**On the pressure required for a given lattice parameter a of CeO2 (fluorite)**

The aim is to find the pressure at which the lattice parameter a of CeO2 (fluorite) equals 5.3745 Å, within a tolerance of 0.0040 Å. The calculations use PBEsol in CP2K 2026.2. The set of settings at which calculations were possible is limited to 0, 2.5, 5 and 10 GPa.

At 0 GPa, the initial run yields 5.4175 Å. The search has so far produced a value that is too high. As pressure usually shortens the lattice parameters, the next run is made at 2.5 GPa, which returns 5.3949 Å. A straight line through the preceding two runs meets the target at approximately 4.8 GPa. Since 5 GPa is the nearest setting available, the calculation is made there, giving 5.3735 Å. The target is thus reached within the tolerance, and the search ends here.